Here the task is to find, among 11 crystals of space group Cmmm, a crystal whose formation energy is −2.5729 eV/atom, with a tolerance of 0.0600 eV/atom. Each candidate is calculated separately with PBEsol, running VASP 6.6.1. The table below lists the mean nearest-neighbour distance of every candidate, taken from earlier calculations.

| candidate | mean nearest-neighbour distance (Å) |
|---|---|
| CaMgHfGe2 | 2.706 |
| Co5W2Mo | 2.533 |
| NbVO4 | 1.972 |
| RuSnS4 | 2.370 |
| W5Mo | 2.726 |
| VSO | 2.047 |
| Mn2InB2 | 2.062 |
| ThWB4 | 2.052 |
| Ba3MgSi8 | 2.658 |
| MnNi5Pt2 | 2.546 |
| V5In | 2.492 |

Earlier results tell me that, for crystals of space group Cmmm, the formation energy mostly follows the mean nearest-neighbour distance. This guides which candidate I try next.

Starting with CaMgHfGe2, I get −0.5341 eV/atom.

The result is too high. The next candidate should have a smaller mean nearest-neighbour distance, so I take NbVO4, with 1.972 Å, and obtain −2.5896 eV/atom.

That meets the target −2.5729 eV/atom within the tolerance, so the search ends with this crystal.